A refractive index of 2.02, to within 0.03, is wanted from among 8 crystals of two elements. The refractive index is worked out in VASP 6.6.1 with AM05, one crystal at a time.

Each candidate has a known minimum direct gap from earlier calculations. They are as follows.

| candidate | structure | minimum direct gap (eV) |
|---|---|---|
| GeN2 | Pa-3 | 2.741 |
| SrF2 | fluorite | 7.078 |
| BaSe | rock salt | 2.151 |
| Li2O | antifluorite | 5.319 |
| MgS | NiAs type | 3.544 |
| BeS | zinc blende | 5.567 |
| MgS | rock salt | 3.732 |
| Li2S | antifluorite | 4.254 |

In earlier results for crystals of two elements, the refractive index was mostly lower where the minimum direct gap was larger. This rule, limited to crystals of two elements, informs the selection.

Starting with GeN2, the result is 2.72. That is too high, so next comes a crystal with a larger minimum direct gap: BeS, at 5.567 eV. It gives 2.31. Too high. The next candidate should have a larger minimum direct gap, so SrF2 (7.078 eV) is tried. It gives 1.50. The search ended without a match. The results so far and the rule guiding the search put the minimum direct gap of the wanted crystal between 5.567 eV and 7.078 eV. No untried candidate falls in that range. The closest result was that of BeS, at 2.31.